This example shows how to search 16 crystals of four elements for a formation energy of -2.410 eV/atom, to within 0.080 eV/atom, by calculating the formation energy of one candidate at a time with PBE in SIESTA.

Earlier calculations provide the following values of the mean nearest-neighbour distance for the candidates.

| candidate | mean nearest-neighbour distance (Å) |
|---|---|
| CoNiRuSi6 (Imm2) | 2.35 |
| AlGeAsSe (P4/mmm) | 2.73 |
| CaFeSO (Cmcm) | 2.21 |
| Zn2Cd2SO3 (P4/mmm) | 2.23 |
| Hf2TiNbSi4 (Pmmm) | 2.64 |
| Al3CuPd3Pt (P4mm) | 2.63 |
| Ba2FeSnO6 (Fm-3m) | 2.18 |
| ZrSiGeO6 (P2) | 1.72 |
| ZnCuPb2O4 (P4/mmm) | 2.05 |
| Mg2ZnGeO4 (P2/m) | 2.17 |
| NiPtSiGe (P2_1/m) | 2.40 |
| Ba2HfTiO6 (P4/mmm) | 2.19 |
| TiPt7Si5Ge3 (Pm) | 2.49 |
| Ti2Nb3CN4 (Immm) | 2.17 |
| GaCuSeS (I2_12_12_1) | 2.36 |
| TaNb2WO8 (P-1) | 2.02 |

For crystals of four elements, earlier results suggest that the formation energy is mostly higher where the mean nearest-neighbour distance is larger. This is our guide in choosing the next candidate.

1. The search starts with Hf2TiNbSi4, for which we obtain -0.441 eV/atom.
2. We are above the target, so we go to TaNb2WO8, whose mean nearest-neighbour distance is smaller at 2.02 Å. This gives -2.408 eV/atom.

The result is near enough to -2.410 eV/atom, and this crystal is the one we wanted.